### W2MoO9 (Cmmm): setting the mean nearest-neighbour distance by way of the biaxial strain in the (100) plane

Using PBEsol in Quantum ESPRESSO 7.5, we look for the biaxial strain in the (100) plane that brings the mean nearest-neighbour distance of W2MoO9 (Cmmm) to 1.8626 Å, within 0.0030 Å. Now, runs can be done at -3, -1.5, 0, +1.5 and +3 %, but not at any other setting.

The first run is at 0 %, and it comes out at 1.8965 Å. The value so far is too high, and since stretching a crystal usually moves its atoms apart, the next setting to try is -3 %, which gives 1.8624 Å. This lands close enough to 1.8626 Å, so we are done after two runs. For exactly 1.8626 Å, interpolation between the runs gives about -2.98 %.